## Adjusting pressure to reach a target change in volume per atom in MnFe6Co (Pmm2)

Calculations with PBEsol in VASP 6.6.1 are used to find at which pressure the change in volume per atom of MnFe6Co (Pmm2) equals -1.195 %, within 0.200 %. Calculations are available only at 4, 8, 12 and 16 GPa.

The first run, at 8 GPa, gives -2.351 %. That is too low. To find out which way the value moves, a second run is made at 4 GPa, and it gives -1.220 %. The target is reached within the tolerance, and the search finishes here.